Among 14 films with (001) faces, we look for one with a maximum atomic spin moment of 3.508 μB, within 0.200 μB. Each candidate is calculated in turn with PBE in CP2K. Before these calculations, the crystal structures had been relaxed with PBEsol. The candidates and their densities of states near the Fermi level, as found in earlier calculations, are these:

| candidate | crystal structure | film | DOS within 0.2 eV of the Fermi level (states/eV per atom) |
|---|---|---|---|
| FeGe(001) | P2_13 | 4.6 Å | 0.811 |
| MnSe(001) | – | 8 Å, Mn at the surface | 0.305 |
| TiAlCo(001) | – | 8 Å, Ti at the surface | 0.933 |
| Mn2AlInGe2(001) | – | 12 Å, In at the surface | 0.519 |
| CrSb2(001) | Pnnm | 7.8 Å | 0.538 |
| Ni2Pt(001) | – | 10 Å, Pt at the surface | 2.425 |
| NiSnTe2(001) | – | 13 Å, Ni at the surface | 0.858 |
| MnNi2Se3(001) | – | 8 Å, Ni at the surface | 0.714 |
| Mn2AlGaGe2(001) | – | 12 Å, Ga at the surface | 0.441 |
| Cr3S4(001) | C2/m | 10.4 Å | 0.357 |
| Mn2PtIr(001) | C2/m | 4.3 Å | 1.059 |
| TaFe2MoSi4(001) | – | 9 Å, Ta at the surface | 0.641 |
| MnFe3B4(001) | – | 8 Å, Mn at the surface | 0.560 |
| Co2Cu3(001) | Immm | 6.1 Å | 0.814 |

Earlier results for films with (001) faces show that those with a higher density of states near the Fermi level mostly have a smaller maximum atomic spin moment. This guides the choice among the candidates. The calculation for MnFe3B4(001), the first candidate, gives 3.013 μB. The result is below the target. We turn to Mn2AlGaGe2(001), whose density of states near the Fermi level is lower at 0.441 states/eV per atom, and obtain 2.340 μB. The result for Mn2AlGaGe2(001) moved away from the target, against the rule of thumb. So the density of states near the Fermi level is not all that counts, and the search continues. Since the value falls short of the target, MnSe(001) follows, with a lower density of states near the Fermi level of 0.305 states/eV per atom. It yields 4.660 μB. A straight line through the last two results puts the target at a density of states near the Fermi level of about 0.373 states/eV per atom. Of the remaining candidates, Cr3S4(001) comes nearest, with 0.357 states/eV per atom, and it gives 3.569 μB. Its value matches the target of 3.508 μB within the tolerance, so this is the crystal the search looked for.